We search 13 crystals of the Cu3Au type for a density of 18.24 g/cm³, within 0.60 g/cm³, using PBE+D4 calculations in VASP 6.6.1, one candidate after another. For every candidate, the mean atomic mass is already available:

```
candidate	mean atomic mass (u)
AlNi3	51
GdIn3	125
Tl3Cu	169
FeNi3	58
ScGa3	64
Ni3Si	51
ScRu3	87
W3Bi	190
AlC3	16
ScAl3	31
TiPt3	158
In3Se	106
Ca3Lu	74
```

For crystals of the Cu3Au type, the mean atomic mass and the density mostly rise together in earlier results, with a higher mean atomic mass going with a higher density. The choice below follows this.

As a first candidate, Ni3Si gives 8.11 g/cm³. Since the result is too low, we pick a crystal with a higher mean atomic mass, namely Tl3Cu (169 u), and get 11.40 g/cm³. That is too low, so the next candidate should have a higher mean atomic mass: W3Bi, with 190 u. It gives 17.90 g/cm³. This crystal matches the target of 18.24 g/cm³ within the tolerance, so it is the one we were looking for.